Solution: tuning the mean nearest-neighbour distance of ThLi2N2 (P-3) through the pressure

Problem: at which pressure does the mean nearest-neighbour distance of ThLi2N2 (P-3) reach 2.037 Å, within 0.004 Å? I answer this with PBEsol calculations in VASP. For the calculations, I am limited to 0, 3, 6 and 9 GPa.

The first run, at 0 GPa, gives 2.108 Å. 6 GPa is the next setting I try, because the value is too high and pressure usually brings the atoms closer together. It yields 2.058 Å.

A linear estimate from the last two runs puts the target at about 8.5 GPa. I use the nearest setting, 9 GPa, and obtain 2.038 Å. This is within the tolerance, so the search ends here after three runs.